# Search among sheets that contain hafnium for a target electron affinity

Calculations with optB86b-vdW in VASP 6.6.1 are run on 8 sheets that contain hafnium, one after the other, until one has an electron affinity of 5.27 eV within 0.01 eV. Structures were taken from an earlier relaxation with PBE+D3(BJ). Earlier calculations give the band gap for each candidate. These values are listed below.

| candidate | form | band gap (eV) |
|---|---|---|
| ZrHf2S6 | 2 layers | 1.1 |
| HfS3 | 2 layers | 1.0 |
| ZrHfS4 | single layer | 1.1 |
| ZrHfSe2S2 | 2 layers | 0.4 |
| HfSe2 | single layer | 0.9 |
| Hf2TiS6 | single layer | 0.5 |
| HfS2 | single layer | 1.2 |
| Zr2HfS6 | single layer | 1.1 |

The choice is guided by earlier results for sheets that contain hafnium. In these, the electron affinity is mostly smaller where the band gap is larger.

We start with Zr2HfS6, which gives 5.40 eV. Too high. Next is HfS2, whose band gap is larger at 1.2 eV. The result is 5.27 eV. This meets the target of 5.27 eV. The search ends here.